The aim is to find the strain along [1-100] under uniaxial stress at which the volume per atom of Ga3InSe3S (P3m1) comes to 24.72 Å³, within 0.03 Å³. Calculations with PET-MAD-S 1.6+D3(BJ) in UPET 0.3.1 are used for this. Calculations are possible at 0, +1.5, +3 and +4.5 % and at no other settings.

Starting at +1.5 %, the result is 24.90 Å³. It is known that stretching a crystal usually gives it more volume. With the current value too high, this points to 0 % as the next setting, which gives 24.71 Å³. This value meets the tolerance, and no further runs are needed.